Which of 9 crystals of space group P3m1 that contain sulfur has a band gap of 1.02 eV, within 0.02 eV? The band gap is calculated with GLLB-SC in GPAW, one candidate at a time. The structures were not relaxed with the same method: that step was done earlier with PBE+D3(BJ). For each candidate, the mean atomic mass is known in advance. It is listed here.

```
candidate    mean atomic mass (u)
ZrSnSe3S                       80
Al2SeS                         41
W4Se3S5                        94
Ga2In6Se5S3                    82
W2TeS3                         99
Mo4Se7S                        81
HfSeS                          97
GaInSeS                        74
TiSnS4                         49
```

Earlier calculations on crystals of space group P3m1 that contain sulfur show that the band gap mostly decreases as the mean atomic mass increases. This rule, which we apply only to crystals of space group P3m1 that contain sulfur, guides the choice.

We start with TiSnS4. The calculation gives 1.05 eV. Since the value is too high, we look for a higher mean atomic mass. GaInSeS, at 74 u, gives 1.45 eV. The value for GaInSeS is further from the target than before. This shows that the mean atomic mass alone does not fix the result, and the search continues. Since the value is too high, we look for a higher mean atomic mass. W4Se3S5, at 94 u, gives 1.03 eV. This crystal meets the requirement, and we stop here after three runs.